# Share of Mg replaced by Zn needed for MgCN2 (R-3m) to reach a target density

For MgCN2 (R-3m), the share of Mg replaced by Zn was sought at which the density equalled 3.04 g/cm³ to within 0.09 g/cm³. All runs used PBEsol in the unnamed plane-wave code. Only the settings 0, 33.3, 66.7 and 100 % were available for runs.

At 66.7 %, the initial run yielded 3.59 g/cm³. The result exceeded the target, and a single run did not show which way to go. A second run at 100 % gave 4.17 g/cm³.

The last two runs, joined by a straight line, indicated about 35 %. At 33.3 %, the closest available, the result was 3.02 g/cm³. The result met the target of 3.04 g/cm³ within the tolerance, so no further runs were made.